The biaxial strain in the (0001) plane at which the density of Al5GaP6 (P31m) reaches 2.66 g/cm³, within 0.01 g/cm³, is sought. It is determined by calculations with r2SCAN+D3(BJ)-ATM in the unnamed plane-wave code. The available settings are restricted to -1.6, -0.8, 0, +0.8 and +1.6 %.

The first run, at −1.6 %, gives 2.73 g/cm³. The current value being too high, the next setting is taken on the side indicated by the fact that stretching a crystal usually lowers its density. At 0 %, 2.66 g/cm³ is found. With this result inside the tolerance, the search is complete after two runs.